## A search through films that contain arsenic for a given ionisation energy

There are 12 films that contain arsenic to choose from. We look for one with an ionisation energy of 5.19 eV, within 0.03 eV. The ionisation energy is calculated with PBEsol in VASP 6.6.1, one candidate at a time.

The table below lists the mean nearest-neighbour distance of each candidate from earlier calculations.

| candidate | crystal structure | film | mean nearest-neighbour distance (Å) |
|---|---|---|---|
| In5SbAs3P(11-20) | R3m | 6.5 Å | 2.6235 |
| AlAs(11-20) | wurtzite | 16.0 Å | 2.4410 |
| GaIn2As3(010) | Cc | 12.6 Å | 2.5051 |
| Sb2AsS2(110) | C2/m | 3.7 Å | 2.4434 |
| MgSiAs2(110) | I-42d | 8.4 Å | 2.3870 |
| AlInAsP(010) | Pm | 6.1 Å | 2.4292 |
| Al2SbAs(11-20) | P3m1 | 10.4 Å | 2.4960 |
| Al5As3P2(11-20) | R3m | 4.0 Å | 2.3507 |
| AlGaInAs3(100) | Imm2 | 6.2 Å | 2.4936 |
| AlInAs2(11-20) | R3m | 8.3 Å | 2.5068 |
| AlGa4AsP4(11-20) | R3m | 3.9 Å | 2.3001 |
| Al3AsPN(010) | Imm2 | 3.7 Å | 2.0884 |

The choice is guided by earlier results for films that contain arsenic. In those, the mean nearest-neighbour distance and the ionisation energy mostly move in opposite directions. A larger mean nearest-neighbour distance therefore points to a lower ionisation energy. The first candidate is AlAs(11-20). Its ionisation energy comes out as 5.35 eV. The last result is too high. We therefore try AlInAs2(11-20), whose mean nearest-neighbour distance of 2.5068 Å is larger. This gives 5.20 eV. The value agrees with 5.19 eV within the tolerance. So this crystal is the one we wanted.